What biaxial strain in the (001) plane brings the density of ZnTe (zinc blende) to a target value

At what biaxial strain in the (001) plane does ZnTe (zinc blende) get a density of 5.651 g/cm³, within 0.010 g/cm³? Calculations with PET-OMAD-S in UPET answer that. As for the grid, it covers -1.5, 0, +1.5 and +3 % and nothing in between, since no other settings could be run.

A first run at 0 % yields 5.720 g/cm³.

Given that stretching a crystal usually lowers its density and that the result is too high, +1.5 % is next. That run returned 5.651 g/cm³. With that, the target is met within tolerance and no further runs are needed.